Using vdW-DF-C09 in SIESTA, we went through 8 crystals of space group P3m1 one candidate at a time, looking for one with a band gap of 0.953 eV, within 0.050 eV. All structures were taken from an earlier relaxation with PBE.

The mean atomic mass is already known for every candidate and is listed below.

\begin{tabular}{lr}
\hline
candidate & mean atomic mass (u) \\
\hline
Si2PbC3 & 49.90 \\
Si2Ge3Sn & 65.46 \\
AlInSbAs & 84.62 \\
MgZnCdO3 & 41.68 \\
Si2GeC3 & 27.47 \\
AlInBN3 & 32.44 \\
AlWN2 & 59.71 \\
Si2SnC3 & 35.15 \\
\hline
\end{tabular}

In earlier results for crystals of space group P3m1, candidates with a higher mean atomic mass mostly had a smaller band gap, so we let the mean atomic mass steer the search. First in line is AlInSbAs. Its band gap is 0.000 eV. The result falls short of the target, which points to a lower mean atomic mass. We therefore take AlWN2 (59.71 u) and obtain 0.000 eV. The value lies below the target, so we move to AlInBN3, whose lower mean atomic mass of 32.44 u should help. It gives 0.935 eV. That result lies within the tolerance, which makes this crystal the one sought. The search took three runs in total.